Which of 10 crystals of space group Fm-3m that contain oxygen has an elastic constant C44 of 53.25 GPa, within 2.00 GPa? The elastic constant C44 is calculated for one candidate at a time with PBE in the unnamed plane-wave code. The mean nearest-neighbour distance of each candidate is known from earlier calculations and is listed in the following table.

| candidate | mean nearest-neighbour distance (Å) |
|---|---|
| CaLaBi2O6 | 2.384 |
| KLaZr2O6 | 2.253 |
| Sr2MgReO6 | 2.115 |
| KScTi2O6 | 2.097 |
| Sr2MgMoO6 | 2.116 |
| TaAlPb2O6 | 2.126 |
| KLaHf2O6 | 2.242 |
| KLaTi2O6 | 2.127 |
| KSn2BiO6 | 2.216 |
| Sr2HfPbO6 | 2.254 |

For crystals of space group Fm-3m that contain oxygen, earlier results indicate that the elastic constant C44 is mostly lower when the mean nearest-neighbour distance is larger. The search makes use of this.

A first calculation for TaAlPb2O6 yields 107.02 GPa. The result lies above the target. Moving to a larger mean nearest-neighbour distance, we calculate Sr2HfPbO6 (mean nearest-neighbour distance 2.254 Å) and find 54.50 GPa. This value agrees with the target of 53.25 GPa within the tolerance, so this crystal is the one looked for.